Target volume per atom among crystals that contain yttrium

This page records a search among 10 crystals that contain yttrium for a volume per atom of 11.2 Å³, with a tolerance of 0.3 Å³. Each candidate is calculated in turn with PET-MAD-S 1.6 in UPET. Below, each candidate is listed with its known mean atomic mass.

\begin{tabular}{lrr}
\hline
candidate & structure & mean atomic mass (u) \\
\hline
YBi2ClO4 & P4/mmm & 75.8 \\
YAlGa2N4 & Cm & 38.9 \\
YAl3Ga2N6 & Cm & 32.8 \\
YScV2O8 & I-4 & 30.3 \\
YPO4 & I4\_1/amd & 30.6 \\
Y5Al2N7 & R-3m & 42.6 \\
YInPt2P & P4/nmm & 125.0 \\
Y2ScGaN4 & P2/m & 43.6 \\
YAgSn & P6\_3mc & 105.2 \\
YTaGa2As2 & F222 & 93.2 \\
\hline
\end{tabular}

Earlier results for crystals that contain yttrium show that those with a higher mean atomic mass mostly have a larger volume per atom, which guides the choice.

1. For Y2ScGaN4, the first candidate, the calculated volume per atom is 12.6 Å³.
2. This is above the target, so we move to a crystal with a lower mean atomic mass, namely YAl3Ga2N6 (32.8 u), which gives 11.9 Å³.
3. Too high, then, so we look for a lower mean atomic mass and pick YScV2O8 (30.3 u). The result is 11.1 Å³.

That makes this the crystal we were after, and the search is complete.